## Tuning the uniaxial stress of Th3B2C3 (P2/m) by strain along [001] under uniaxial stress

This search finds the strain along [001] under uniaxial stress that brings the uniaxial stress of Th3B2C3 (P2/m) to −3.38 GPa, with a tolerance of 0.60 GPa. All runs were done with PET-MAD-S 1.6 in UPET. For this question, the choice is limited to -2, -1, +1 and +2 %, since those are the only settings at which runs are possible.

The first run, at +1 %, gives 3.28 GPa. At this point the result is too high. It is known that more stretching needs more tensile stress. Following that, the next run uses −2 %, and the value there is −6.46 GPa. The last two runs suggest, by a straight line, a setting of about −1.1 %. At −1 %, the closest available, the result is −3.02 GPa. This falls inside the tolerance, so no further runs are needed. In total the search took three runs.

Below is the complete list of runs, kept in the order in which they were done.

| strain (%) | uniaxial stress (GPa) |
|---|---|
| 1 | 3.28 |
| −2 | −6.46 |
| −1 | −3.02 |